The problem is to find which of 9 crystals of space group P4mm has a band gap of 1.902 eV, within 0.090 eV. The band gap is calculated with HSE06 in VASP, for one candidate at a time. Before these calculations, the structures were relaxed with a different method, PBE.

The known values of the mean atomic mass for the candidates are given in the following table.

```
candidate  mean atomic mass (u)
BaMg2AsP                   58.4
RbTaO3                     62.9
Ba2HfTiO6                  59.7
TiPbSO2                    63.8
Sr2TiPbO6                  52.6
NaTi2BiO6                  42.4
ZrRuPb2O6                  70.3
SrZrO3                     45.4
BaTi2PbO6                  53.6
```

Since earlier results for crystals of space group P4mm show that a higher mean atomic mass mostly accompanies a smaller band gap, we let the mean atomic mass guide the choice. The search starts at BaTi2PbO6, whose calculated band gap is 3.140 eV. Too high a value calls for a higher mean atomic mass. The next candidate is Ba2HfTiO6, at 59.7 u, and it yields 3.873 eV. Contrary to the guide, the value for Ba2HfTiO6 departs from the target. The mean atomic mass does not account for everything, and the search is continued. Since the value is too high, the next candidate should have a higher mean atomic mass. We choose ZrRuPb2O6 (70.3 u), which gives 0.000 eV. A linear estimate from the last two results places the target near a mean atomic mass of 65.1 u. The closest remaining candidate is TiPbSO2, with 63.8 u. It yields 1.893 eV. This crystal is therefore the one sought, and the search ends here.